Which of 12 crystals that contain oxygen has a band gap of 0.7 eV, within 0.1 eV? The band gap was calculated with revPBE in GPAW, one candidate at a time.

For reference, here is the mean nearest-neighbour distance of every candidate, taken from previous calculations.

| candidate | mean nearest-neighbour distance (Å) |
|---|---|
| TiO2 (P6_222) | 1.83 |
| WO3 (P-42_1m) | 1.80 |
| InCuO2 (R-3m) | 1.97 |
| Ti2GeO6 (C222) | 1.80 |
| BaRuO3 (cubic perovskite) | 2.21 |
| LaAl2BiO6 (R32) | 2.04 |
| CdO (zinc blende) | 2.24 |
| In2O3 (C2/m) | 2.11 |
| ZrSiO4 (I4_1/amd) | 1.74 |
| ScAl2InO6 (R3) | 1.95 |
| SnO2 (rutile) | 2.09 |
| AlGa2InO6 (R3) | 1.97 |

Among crystals that contain oxygen, a larger mean nearest-neighbour distance has mostly gone with a smaller band gap in earlier results, and the search uses this. The first candidate is ScAl2InO6, whose band gap comes out at 3.4 eV. Too high, so we looked for a larger mean nearest-neighbour distance. The choice is CdO, whose mean nearest-neighbour distance is 2.24 Å, and the result is 0.0 eV. A straight-line estimate through the last two results lands at a mean nearest-neighbour distance of about 2.18 Å. Since BaRuO3, at 2.21 Å, is closest among the rest, it was run next and gave 0.0 eV. The value falls short, which points to a crystal with a smaller mean nearest-neighbour distance. Next is In2O3 (2.11 Å), giving 0.8 eV. That matches the target of 0.7 eV, and the search ends with this crystal.